### Finding the share of S replaced by Te at which CaMg2S3 (P-3m1) reaches a target band gap

We want a band gap of 2.996 eV for CaMg2S3 (P-3m1), within 0.300 eV. The setting to change is the share of S replaced by Te. All runs are HSE06 calculations in the unnamed plane-wave code. Before these calculations, all structures had been relaxed with PBEsol. We can only run the calculation at 0, 16.7, 50, 83.3 and 100 %. No other settings are available.

The first run, at 16.7 %, gives 2.511 eV. Too low. With only one point, the direction is unclear. A run at 50 % gives 2.177 eV. The result moved further from the target. A run on the other side, at 0 %, gives 3.831 eV. There is no setting between 0 % and 16.7 %. The target, 2.996 eV, falls between their results, but neither is close enough. The best we can do is 16.7 %, which gives 2.511 eV. If the value changed linearly between the two, it would reach the target at about 11 %.